## Screening crystals of space group Fm-3m that contain chlorine by band gap

Among 8 crystals of space group Fm-3m that contain chlorine, we seek one whose band gap is 4.68 eV within 0.10 eV, calculating candidates one by one with SCAN in VASP 6.6.1. The table below gives the mean atomic mass of each candidate, which is known in advance.

| candidate | mean atomic mass (u) |
|---|---|
| Cs2AgBiCl6 | 79.5 |
| Rb2AgBiCl6 | 70.0 |
| Cs2PtCl6 | 74.8 |
| Cs3ScCl6 | 65.6 |
| LaCl3 | 61.3 |
| Cs2NaSbCl6 | 62.3 |
| Rb3ScCl6 | 51.4 |
| CsInCl3 | 70.8 |

In earlier results for crystals of space group Fm-3m that contain chlorine, the mean atomic masses and band gaps have mostly moved in opposite directions, a higher mean atomic mass usually meaning a smaller band gap. The selection follows this pattern.

We begin with Rb2AgBiCl6, which gives 1.96 eV.

The next candidate, Rb3ScCl6, has a lower mean atomic mass, namely 51.4 u, since the last result was too low. Its value is 4.67 eV.

This is the crystal that was sought, and the search ends after two runs.